### Selecting among crystals of space group R3m that contain phosphorus by their basal-plane lattice thermal conductivity at 300 K

Using PET-OMat-S in UPET, we went through 10 crystals of space group R3m that contain phosphorus one candidate at a time, looking for one with a basal-plane lattice thermal conductivity at 300 K of 9.0 W/(m K), within 2.0 W/(m K).

For reference, the table below lists the transverse speed of sound of each candidate, taken from earlier calculations.

| candidate | transverse speed of sound (km/s) |
|---|---|
| Al4SbAs2P | 3.211 |
| Al7As6P | 3.452 |
| Al4As3P | 3.519 |
| In7As6P | 2.256 |
| Al2In3P5 | 3.060 |
| Al5SbAs3P | 3.253 |
| Ga7Sb2As2P3 | 2.741 |
| In4SbAs2P | 2.076 |
| Ga4SbAs2P | 2.680 |
| Al7Sb2As2P3 | 3.290 |

We are guided by earlier results for crystals of space group R3m that contain phosphorus, in which a higher transverse speed of sound mostly came with a higher basal-plane lattice thermal conductivity at 300 K.

For In7As6P, the first candidate, we obtain 17.5 W/(m K).

The value lies above the target, so we move to In4SbAs2P, whose lower transverse speed of sound of 2.076 km/s should help. It gives 8.3 W/(m K).

This is within the tolerance of the target value, so this crystal is the one we were looking for, found after two runs.